Ta2C (CdI2 type): finding the pressure that gives a chosen basal-plane Drude plasma energy

I looked for the pressure at which Ta2C (CdI2 type) has a basal-plane Drude plasma energy of 3.496 eV, allowing 0.005 eV either way, and used PBEsol in VASP 6.6.1 for every run. The available settings are 0, 3, 6 and 9 GPa. No runs are possible between or beyond these values.

I began with a run at 0 GPa and got 3.457 eV.

Starting from the extreme setting gave a result below the target, so there was only one direction left to go. I moved to 3 GPa, and the result was 3.497 eV.

Since this lies within the tolerance, no further runs were needed. The search took two runs in total.

By interpolating between the runs, I place the exact target of 3.496 eV at about 2.93 GPa.